This search looks for the pressure at which AuSb2 (Pa-3) reaches a lattice parameter a of 6.6265 Å, within 0.0080 Å. I ran the calculations with LDA in SIESTA 5.4.2. Only the settings 0, 2, 4 and 8 GPa are open to me for calculations.

Starting point: 0 GPa, result 6.6767 Å. So far the result is too high. It is known that pressure usually shortens the lattice parameters. On that basis I continued with 2 GPa, which gave 6.6302 Å. The result lies within the tolerance of the target, so no further runs are needed.